# Selection of crystals that contain sodium by effective electron mass

For 12 crystals that contain sodium, the effective electron mass is calculated successively with PBEsol in VASP 6.6.1 until one is found with a value of 0.183 mₑ, within 0.040 mₑ.

The band gaps of the candidates are known from previous calculations and are given below.

| candidate | band gap (eV) |
|---|---|
| RbK3Na4Te4 (P-43m) | 2.00 |
| Na4HgAs2 (R-3m) | 0.51 |
| Na6SO5 (P3) | 1.36 |
| NaSbTe2 (R-3m) | 0.66 |
| NaAuO (Cmme) | 1.61 |
| NaReO4 (I4_1/amd) | 3.95 |
| RbNaMg2F6 (P4/mmm) | 6.54 |
| Na3SeO4F (I4/mcm) | 3.44 |
| BaNaRePbO6 (F-43m) | 1.83 |
| NaSrP (half-Heusler) | 1.57 |
| NaIn5S8 (F-43m) | 0.37 |
| Na2TeO3 (P321) | 3.01 |

The choice of candidates rests on earlier findings for crystals that contain sodium, according to which their band gaps and effective electron masses mostly increase together.

The search begins with RbNaMg2F6, for which the calculation gives 0.521 mₑ. The value lies above the target. The next candidate is therefore NaReO4, with a smaller band gap of 3.95 eV, and its calculation yields 3.129 mₑ. The result for NaReO4 moved away from the target, contrary to the rule of thumb, which shows that the band gap does not determine the outcome alone. The search continues nonetheless. Since the value exceeds the target, the search turns to a crystal with a smaller band gap, namely NaIn5S8 (0.37 eV). The result is 0.092 mₑ. A linear estimate from the last two results puts the target near a band gap of 0.48 eV. Of the candidates still available, Na4HgAs2, at 0.51 eV, is closest, and its calculation yields 0.166 mₑ. Accordingly, this is the crystal sought, and no further candidates need to be examined.